At which share of Co replaced by Cu does the density of states near the Fermi level of Co5Pd (P4/mmm) come to 0.93 states/eV per atom, within 0.01 states/eV per atom? Calculations with PBEsol in Quantum ESPRESSO answer this. You may choose from 0, 5, 10 and 20 %, and no other settings are possible.

Starting at 10 %, the result is 0.99 states/eV per atom. The value is too high. One run alone does not tell the direction, so we try 5 % next and get 1.04 states/eV per atom.

Taking a straight line through the last two points, the target falls at about 16.0 %. Running at the nearest setting, 20 %, gives 0.93 states/eV per atom. Since this is within the tolerance, no further runs are needed. In total the search took three runs.